# A search over pressure for a chosen lattice parameter a of ZrTiPb2O6 (P4/mmm)

The aim was to find the pressure at which the lattice parameter a of ZrTiPb2O6 (P4/mmm) reached 5.647 Å, within 0.005 Å. This was done with PBEsol calculations in VASP 6.6.1. Runs could be performed only at 0, 2.5, 5 and 7.5 GPa.

The first run, at 0 GPa, gave 5.685 Å. The value so far was too high. Since pressure usually shortens the lattice parameters, the next run used 2.5 GPa, which gave 5.660 Å. The change had been in the right direction but too small, so 5 GPa was tried next and gave 5.636 Å. Although the target of 5.647 Å fell between the results for the neighbouring settings 2.5 GPa and 5 GPa, both missed it by more than the tolerance. The best of them was 5 GPa, which gave 5.636 Å. A linear estimate put the target at about 3.9 GPa.